We look for a crystal with a minimum direct gap of 2.67 eV within 0.20 eV among 11 crystals that contain antimony. Each candidate gets its own GLLB-SC calculation in GPAW 26.7.0. The calculations start from structures already relaxed with PBEsol.

We start from the known mean atomic mass of all candidates:

\begin{tabular}{lrr}
\hline
candidate & structure & mean atomic mass (u) \\
\hline
AlIn2Sb3 & I-4m2 & 103.7 \\
Ca6SbPN2 & P4/mmm & 42.1 \\
GaSb & zinc blende & 95.7 \\
In2BSbAs2 & Imm2 & 85.3 \\
CaCd2Sb2 & P-3m1 & 101.7 \\
Al3GaSb4 & P-4m2 & 79.7 \\
CaMg2Sb2 & P-3m1 & 66.4 \\
BaSb2O6 & P-31m & 53.0 \\
KSbS2 & C2/c & 56.2 \\
KSbF6 & Fm-3m & 34.4 \\
Cd2Sb2O7 & Fd-3m & 52.8 \\
\hline
\end{tabular}

We let earlier results guide the choice: for crystals that contain antimony, the minimum direct gap is mostly smaller where the mean atomic mass is higher.

1. First we compute GaSb and find a minimum direct gap of 0.34 eV.
2. We need a lower mean atomic mass and take CaMg2Sb2, with 66.4 u. It returns 2.45 eV.
3. A straight line through the last two results places the target at a mean atomic mass of about 63.3 u. Among the remaining candidates, KSbS2 comes nearest, with 56.2 u, and gives 2.64 eV.

The result satisfies the target 2.67 eV, so the search ends here. It takes three runs.